# Search over pressure for a set lattice parameter c of Pt2Si (P6_3/mmc)

Target: a lattice parameter c of 5.9844 Å for Pt2Si (P6_3/mmc), within 0.0200 Å. To get there, the pressure is changed and each run is calculated in CP2K with PBEsol. The available settings are 0, 3, 6 and 12 GPa, and no others can be run.

Beginning with 0 GPa, the value comes out at 6.0563 Å. Pressure usually shortens the lattice parameters. With the value too high, that points to 3 GPa as the next setting. Result: 5.9760 Å. Close enough to 5.9844 Å. Stopped after two runs. Between the runs, the exact value of 5.9844 Å would be hit at roughly 2.69 GPa.